Target: a transverse speed of sound of 2.392 km/s, within 0.030 km/s. Candidates: 11 crystals that contain selenium. Each is calculated in turn with PET-MAD-S 1.6 in UPET 0.3.1.

Earlier calculations give the volume per atom for every candidate. The table lists them.

| candidate | volume per atom (Å³) |
|---|---|
| SeO3 (R-3c) | 9.4 |
| Sn6Te2Se3S (C2/m) | 28.7 |
| Zn3CdSeS3 (Pm) | 21.7 |
| Ag3Bi2AsSe6 (P-3m1) | 23.7 |
| Mg3Cd5SeS7 (R3m) | 24.8 |
| Pb3Se2S (P-3m1) | 28.6 |
| InCuSeS (Pm) | 22.8 |
| Cd4TeSe2S (Pm) | 29.4 |
| ZnCdSeS (Pmm2) | 23.9 |
| MgHgSe2 (P-6m2) | 27.1 |
| ZrWSe4 (Pc) | 22.3 |

Earlier results for crystals that contain selenium show a trend. Those with a larger volume per atom mostly have a lower transverse speed of sound. This guides the choice of candidates.

1. ZnCdSeS is calculated first. It gives 2.120 km/s.
2. The value lies below the target. So the next candidate should have a smaller volume per atom. ZrWSe4 is chosen, at 22.3 Å³. Its result is 2.087 km/s.
3. The result for ZrWSe4 moved away from the target. This goes against the rule of thumb. The volume per atom is not all that counts. Since the value is too low, Zn3CdSeS3 follows. Its volume per atom of 21.7 Å³ is smaller. The calculation gives 2.387 km/s.

Its value meets the target of 2.392 km/s within the tolerance. The search stops with this crystal.